Choosing the biaxial strain in the (001) plane for a set mean nearest-neighbour distance in W (bcc)

The question is which biaxial strain in the (001) plane brings the mean nearest-neighbour distance of W (bcc) to 2.717 Å within 0.003 Å. It is answered by runs with PBE in CP2K 2026.2. The available settings are limited to -3, -1.5, 0, +1.5 and +3 %.

At 0 %, the first calculation gives 2.750 Å.

So far the value is too high. It is known that stretching a crystal usually moves its atoms apart. This points to -3 % as the next setting. The result is 2.718 Å. This meets the target of 2.717 Å. The search took two runs.